For ZnGeB4 (Pmmm), the pressure is changed until the mean nearest-neighbour distance is 1.972 Å, within 0.002 Å. All runs are done with r2SCAN in VASP. Only the values 0, 3, 6 and 9 GPa can be sampled in the calculations.

The first run, at 0 GPa, gives 2.005 Å. The value is too high at this point. We moved to 6 GPa, since pressure usually brings the atoms closer together. The new value is 1.982 Å.

A linear estimate from the last two runs puts the target near 8.6 GPa. The closest setting is 9 GPa. It gives 1.971 Å. The result is within the tolerance, so the search stops. In total we made three runs.